This section looks for the biaxial strain in the (001) plane that brings the volume per atom of Mg2GeO4 (spinel) to 10.33 Å³ within 0.01 Å³. Each run is a PBEsol calculation in VASP. Calculations are limited to this set: 0, +0.75, +1.5 and +2.25 %.

The first run, at 0 %, gives 10.07 Å³. The result so far is too low. Since stretching a crystal usually gives it more volume, the next run uses +1.5 %, which gives 10.24 Å³. A straight line through the last two runs reaches the target at about +2.29 %. The nearest setting available is +2.25 %, which gives 10.33 Å³. That is close enough to 10.33 Å³, and the search ends after three runs.

The table below lists every run described above, in the order in which it was made.

| strain (%) | volume per atom (Å³) |
|---|---|
| 0 | 10.07 |
| 1.5 | 10.24 |
| 2.25 | 10.33 |